The aim is to find, among 8 films that contain aluminium, one with an electron affinity of 4.92 eV, within 0.02 eV. Candidates are calculated one after the other with LDA in PySCF. Before these calculations, all structures had been relaxed with PBE.

Each candidate has a band gap from earlier calculations. These are listed below.

| candidate | crystal structure | film | band gap (eV) |
|---|---|---|---|
| Al2InP3(11-20) | P3m1 | 8.0 Å | 1.4 |
| Al2SeS(100) | Pmn2_1 | 7.5 Å | 1.4 |
| AlSb(110) | zinc blende | 8.8 Å | 0.8 |
| AlP(110) | zinc blende | 11.7 Å | 1.2 |
| Al5AsP4(11-20) | R3m | 3.9 Å | 2.2 |
| AlIn2As2P(010) | Cm | 6.3 Å | 0.6 |
| AlInAs2(11-20) | R3m | 6.3 Å | 0.5 |
| AlInSbAs(110) | P222_1 | 13.1 Å | 0.8 |

The search is guided by earlier results for films that contain aluminium, in which a larger band gap mostly came with a smaller electron affinity. Run 1: Al2InP3(11-20), with an electron affinity of 4.36 eV. Below target, so the next candidate is AlInAs2(11-20), with a smaller band gap of 0.5 eV. It gives 4.93 eV. This crystal is the one sought, and the search stops after two runs.